We sought, among 12 crystals of two elements, one with a maximum zone-centre phonon frequency without LO shift of 249 cm⁻¹, within 30 cm⁻¹. The maximum zone-centre phonon frequency without LO shift was calculated for one candidate at a time, using PET-OMAD-S in UPET.

Below, the candidates are listed together with their volume per atom, taken from earlier calculations.

\begin{tabular}{lr}
\hline
candidate & volume per atom (Å³) \\
\hline
MgTe (wurtzite) & 33.34 \\
SiO2 (rutile) & 7.86 \\
SnO2 (rutile) & 12.18 \\
AlNi (R-3m) & 12.22 \\
Hf3Ta2 (P3m1) & 20.00 \\
CaSe (P6\_3/mmc) & 31.03 \\
CsBr (CsCl type) & 38.06 \\
W3N8 (Cmmm) & 12.04 \\
GeSe (R3m) & 22.01 \\
ZnSe (P6\_3mc) & 22.37 \\
RbN2 (I4/mmm) & 21.75 \\
OsSi (P2\_13) & 13.34 \\
\hline
\end{tabular}

Earlier results for crystals of two elements show that those with a larger volume per atom mostly have a lower maximum zone-centre phonon frequency without LO shift, and this trend guided the choice of candidates.

For RbN2, the first candidate, the calculated maximum zone-centre phonon frequency without LO shift is 1928 cm⁻¹.

With the value above the target, we turned to CsBr, whose volume per atom is larger at 38.06 Å³, giving 67 cm⁻¹.

Assuming a linear relation between the last two points, the target corresponds to a volume per atom of roughly 36.46 Å³. Among the candidates left, MgTe is closest at 33.34 Å³, and it yields 259 cm⁻¹.

The search among crystals stopped here, with the sought crystal identified after three runs.